# A wanted Debye temperature among crystals of four elements

Among 9 crystals of four elements, which one comes to a Debye temperature of 193.0 K, within 10.0 K? To find out, PET-MAD-S 1.6 calculations are run in UPET, one crystal at a time.

The mean nearest-neighbour distance of each candidate is known from earlier calculations:

```
candidate   structure  mean nearest-neighbour distance (Å)
CsRbClF        P4/mmm                               3.1287
MgCdSn3Se5         Cm                               2.8080
YSc4GaN6         Cmmm                               2.2218
Ga4Sb2AsP        P3m1                               2.4905
Al2CuAgTe4       Aem2                               2.6036
Nb6Si2CN3        Amm2                               2.2971
Sc4Zn2CuIr       R-3m                               2.8106
MgCdHg2S4        Pmm2                               2.5057
Al6InAs6P        Imm2                               2.4581
```

To choose among the candidates, we use what earlier results show for crystals of four elements: a larger mean nearest-neighbour distance mostly comes with a lower Debye temperature.

The search begins with Al6InAs6P, whose Debye temperature is 366.5 K.

Above the target. Next is Al2CuAgTe4, with a mean nearest-neighbour distance of 2.6036 Å, which is larger. The calculation gives 198.5 K.

So this crystal meets the target 193.0 K, and no further candidates need to be checked.